The question is which of 13 single layers has an effective hole mass of 0.183 mₑ, to within 0.040 mₑ. The effective hole mass is calculated for one candidate at a time with r2SCAN+D3(BJ) in GPAW.

The minimum direct gap of each candidate is known from earlier calculations:

\begin{tabular}{lr}
\hline
candidate & minimum direct gap (eV) \\
\hline
Sn4TeSe4S3 & 1.06 \\
ZrHf2Se4S2 & 1.76 \\
Bi3SbTe6 & 1.31 \\
Hf2TiS6 & 0.89 \\
GeAs & 1.91 \\
BiTeCl & 2.25 \\
CdCl2 & 4.69 \\
Ga2TeS & 1.43 \\
W2TeSe2S & 1.58 \\
GaInS3 & 2.69 \\
InS & 2.41 \\
GaSb3Te2SeS3 & 0.74 \\
As2Te3 & 0.93 \\
\hline
\end{tabular}

As a guide: in earlier results for single layers, a larger minimum direct gap usually came with a larger effective hole mass. Starting with GeAs: 0.388 mₑ. Above target, hence a candidate with a smaller minimum direct gap: ZrHf2Se4S2, with 1.76 eV, giving 0.222 mₑ. That matches the target of 0.183 mₑ. Search closed after two runs.